Tuning the mean nearest-neighbour distance of Cr2Br3Cl3 (single layer) through the share of Cl replaced by I

The goal is to find the share of Cl replaced by I at which the mean nearest-neighbour distance of Cr2Br3Cl3 (single layer) comes to 2.3808 Å, give or take 0.0090 Å. The tool for this is LDA, run in CP2K. Runs were possible at a fixed set of values, namely 0, 33.3, 66.7 and 100 %.

At 33.3 %, the first calculation yields 2.4089 Å. That is too high. A single run does not show which way to go, so a second run follows at 66.7 %. It gives 2.4591 Å. Drawing a straight line through the last two results points to about 15 %. The closest setting we can use is 0 %. It gives 2.3631 Å. Here the search comes up empty. The target of 2.3808 Å falls between the results of the neighbouring settings 0 % and 33.3 %. Neither one is close enough. 0 % comes nearest, with 2.3631 Å. Interpolating in a straight line suggests the target would be reached at about 13 %.

All of the calculations described so far appear below. They are listed in the order they were run.

```json
[
  {"share replaced (%)": 33.3, "mean nearest-neighbour distance (Å)": 2.4089},
  {"share replaced (%)": 66.7, "mean nearest-neighbour distance (Å)": 2.4591},
  {"share replaced (%)": 0, "mean nearest-neighbour distance (Å)": 2.3631}
]
```